**BaAg2Se2 (I4/mmm): tuning the volume per atom through the biaxial strain in the (001) plane**

The question is this. At which biaxial strain in the (001) plane does the volume per atom of BaAg2Se2 (I4/mmm) reach 25.494 Å³, within 0.060 Å³? Calculations with PBE in CP2K will answer it. Only the settings -2, -1, 0, +1 and +2 % can be computed. Values between them are not available.

A first calculation at 0 % yields 25.924 Å³.

The current value is too high. We recall that stretching a crystal usually gives it more volume. This points to -1 % as the next setting, and the calculation gives 25.630 Å³.

The step was in the right direction but too small. The next setting is -2 %. There the value is 25.334 Å³.

The settings -2 % and -1 % are neighbours, and the target of 25.494 Å³ lies between their results. Neither result is within the tolerance. The closest is -1 %, with 25.630 Å³. A straight line between the two results reaches the target at about -1.5 %.